### Finding the biaxial strain in the (001) plane that gives HfSi4GeN8 (Pm) a chosen strain normal to the plane

At what biaxial strain in the (001) plane does the strain normal to the plane of HfSi4GeN8 (Pm) reach -1.2 %, to within 0.2 %? We answer this with calculations using PBEsol in the unnamed plane-wave code. We can carry out runs at -2.4, -1.2, +1.2 and +2.4 % and at no other settings.

The search opens with a run at -1.2 %, which gives 0.8 %. So far the value is too high. Physics gives a clear hint here: a crystal that is stretched in a plane usually gets thinner across it. Following that hint, we move to +2.4 % and obtain -1.7 %. A straight line through the last two runs reaches the target at about +1.7 %. The nearest setting available is +1.2 %, which gives -0.8 %. Here the search cannot succeed. The target of -1.2 % falls between the results for the adjacent settings +1.2 % and +2.4 %, and neither is within the tolerance. The nearer result belongs to +1.2 % and is -0.8 %. A straight-line estimate puts the target at about +1.7 %.

The table below lists all runs described above, in the order in which they were carried out.

```
strain (%),normal strain (%)
-1.2,0.8
2.4,-1.7
1.2,-0.8
```